At which share of Sn replaced by Si does the volume per atom of Sn (diamond) reach 27.1 Å³, within 0.7 Å³? This is determined by calculations with PBEsol in VASP 6.6.1. No settings other than 0, 37.5, 50, 87.5 and 100 % can be run.

A first run at 37.5 % gives 28.8 Å³.
This is too high. The direction is not known from one run, so a second run is made at 50 %. It gives 27.0 Å³.
The value is within the tolerance, and the search was stopped here, after two runs.